The task: find the isotropic strain at which MgSe (rock salt) has a minimum direct gap of 2.86 eV, give or take 0.03 eV. Calculations with r2SCAN, run in the unnamed code, will answer it. Keep in mind that runs can only be done at the following settings: 0, +0.5, +1.5, +2, +2.5 and +3 %.

As a first run, we take 0 %. This gives 3.44 eV. With the first run at the end of the range and its value too high, the settings on one side are all that is left. The run with +1.5 % gives 3.13 eV. A straight line through the last two runs reaches the target at about +2.81 %. The nearest available setting is +3 %, which gives 2.84 eV. This result is close enough to the target of 2.86 eV, and the search stops here after three runs.